Which of 15 crystals that contain niobium has a maximum zone-centre phonon frequency without LO shift of 296 cm⁻¹, within 20 cm⁻¹? We calculate the maximum zone-centre phonon frequency without LO shift one candidate at a time with MACE-MPA-0 in MACE 0.3.16. Earlier calculations give the volume per atom of each candidate:

| candidate | volume per atom (Å³) |
|---|---|
| ZrHfNb2Si4 (Pmm2) | 16.8 |
| SrLi2Nb2Se7 (I4/mmm) | 23.1 |
| NbW3 (Cmmm) | 16.5 |
| Ti2TaNbC4 (P4/mmm) | 10.7 |
| LaTiTaNbO8 (P2) | 12.9 |
| Ba2ZrNbO6 (Fm-3m) | 14.9 |
| NbMnN (I-4m2) | 12.4 |
| KNbSe3 (R3m) | 28.2 |
| Ti4NbN5 (I4/mmm) | 9.8 |
| NbZn2 (cubic Laves) | 15.2 |
| TiNbMo2 (P2/m) | 16.4 |
| BaSc2NbO6 (R32) | 13.8 |
| Li3NbGa3O8 (R-3m) | 10.4 |
| HfNb3WC5 (R3m) | 11.4 |
| TaNbRu2 (Pmmm) | 16.0 |

Earlier results show that crystals that contain niobium with a larger volume per atom mostly have a lower maximum zone-centre phonon frequency without LO shift. The selection follows this trend.

The first candidate, KNbSe3, gives 217 cm⁻¹. Since the value lies below the target, we turn to SrLi2Nb2Se7, whose volume per atom is smaller at 23.1 Å³. It gives 301 cm⁻¹. This crystal fulfils the requirement, and the search is complete after two runs.